Among 12 crystals that contain carbon, a crystal is sought whose band gap equals 7.58 eV, within 0.30 eV. Each candidate is calculated in turn with HSE06 in VASP. Before these calculations, all structures had been relaxed using PBE. The table below gives the mean atomic mass of each candidate, which is available in advance.

| candidate | mean atomic mass (u) |
|---|---|
| SiGeP8C4 (P-43m) | 28.33 |
| VTl2CS (P-6m2) | 100.75 |
| Si2GeC3 (P3m1) | 27.47 |
| SiC (wurtzite) | 20.05 |
| TiC2O6 (C222) | 18.65 |
| SiCO4 (P321) | 17.35 |
| Ba6TeCN2 (P-6m2) | 99.16 |
| Ag2CO3 (C2/c) | 45.96 |
| ZrSi5C6 (P3m1) | 25.31 |
| TiMoCN (P3m1) | 42.46 |
| GePbCO6 (P2) | 43.09 |
| CO2 (P6_222) | 14.67 |

For crystals that contain carbon, earlier results indicate that the band gap is mostly smaller where the mean atomic mass is higher. This trend guides the choice.

1. For the first candidate, Ag2CO3, the band gap comes out as 2.89 eV.
2. A lower mean atomic mass is needed after this low result, and CO2, at 14.67 u, is calculated next, giving 8.28 eV.
3. From a straight line through the two latest points, a mean atomic mass of about 18.73 u is expected to meet the target. Next comes TiC2O6, whose mean atomic mass of 18.65 u is the closest available, with a result of 4.24 eV.
4. This is too low, so a crystal with a lower mean atomic mass comes next: SiCO4, whose mean atomic mass is 17.35 u. It gives 7.66 eV.

In total four runs were needed to find the crystal that was looked for.